# Choosing the biaxial strain in the (001) plane that gives FeNi (P4/mmm) a wanted strain normal to the plane

We want the biaxial strain in the (001) plane at which FeNi (P4/mmm) has a strain normal to the plane of 1.945 %, give or take 0.200 %. To find it we run EAM calculations with LAMMPS. Keep in mind, though, that runs are possible at -1.5, -0.75, +0.75 and +1.5 % and nowhere in between.

The first run is at −0.75 %, and it comes out at 1.023 %.

What we have so far is too low. Physics helps here: a crystal that is stretched in a plane usually gets thinner across it. Following that, the next setting is −1.5 %, and it gives 1.997 %. That is within the tolerance of the target, so the search stops here.